The aim is the biaxial strain in the (001) plane that brings the in-plane stress of VMnO4 (Cmmm) to -3.64 GPa, within 0.70 GPa. Calculations with PBE in VASP answer this. Computations were restricted to -2, -1, +1 and +2 %.

At +2 %, the first run yields 6.54 GPa.

-1 % is chosen next because the value is too high and more stretching needs more tensile stress. It gives -3.66 GPa. This is within tolerance of the target, and the search ends.